At what biaxial strain in the (0001) plane does the density of LaLuO3 (P3m1) reach 8.19 g/cm³, to within 0.01 g/cm³? We answer this with calculations using r2SCAN in VASP. Only the settings -2, -1, 0, +1 and +2 % are open to calculation, so the search proceeds over this list alone.

We begin at 0 % and obtain 8.23 g/cm³.

So far the value is too high. Since stretching a crystal usually lowers its density, the next setting should lie on the side that corrects this, and we therefore try +1 %, which gives 8.16 g/cm³. The target of 8.19 g/cm³ falls between the results for 0 % and +1 %, two neighbouring settings, and neither of these results lies within the tolerance. The nearer is +1 %, at 8.16 g/cm³. If the result changed linearly between the two settings, the target would be reached at about +0.6 %.